The task is to find, among 15 crystals of space group R32, one with a volume per atom of 11.184 Å³, give or take 0.500 Å³. Candidates are calculated one by one with PBE in VASP 6.6.1. What we do know beforehand is the mean atomic mass of every candidate, as follows.

```
candidate   mean atomic mass (u)
Nd4Ni3Si                   97.64
LaGa2BO6                   38.52
Sr3EuSi8                   53.29
AlIn3O6                    46.74
SrNbAl2O6                  33.05
LiFe2CuO6                  27.82
LaAl2AsO6                  36.38
CeAl2PbO6                  49.73
CaSc2ZrO6                  31.72
LiCrC2O6                   17.90
SiPbO3                     56.66
KLiNb2O6                   32.78
Ni3S2                      48.04
LaGa3B4O12                 29.17
Zr2HfS3                    76.19
```

Previous results for crystals of space group R32 suggest a useful rule: where the mean atomic mass is higher, the volume per atom is mostly larger too. The search makes use of this.

1. First up is Zr2HfS3: its volume per atom comes out at 17.649 Å³.
2. Since the value is above the target, a crystal with a lower mean atomic mass comes next. AlIn3O6, whose mean atomic mass is 46.74 u, yields 12.042 Å³.
3. A straight line through the last two points suggests a mean atomic mass near 42.23 u. Of those left, LaGa2BO6 (38.52 u) comes closest, and yields 11.169 Å³.

This is the crystal being sought, so the search ends here.